**Finding the right shear strain ε_xy for a chosen energy above the undeformed crystal in Rh (fcc)**

We look for the shear strain ε_xy that gives Rh (fcc) an energy above the undeformed crystal of 4.6 meV/atom, within 0.6 meV/atom. Each run is an r2SCAN calculation in the unnamed plane-wave code. Runs were possible at a fixed set of settings only. These were +0.29, +0.57, +0.86, +1.14, +1.43, +1.71 and +2 %.

We start at +0.29 %. The result is 0.3 meV/atom. It is known that the energy rises as the crystal is deformed further. With the value too low, the search turns to +1.14 %. The result there is 4.3 meV/atom. That meets the target of 4.6 meV/atom, so the search is over.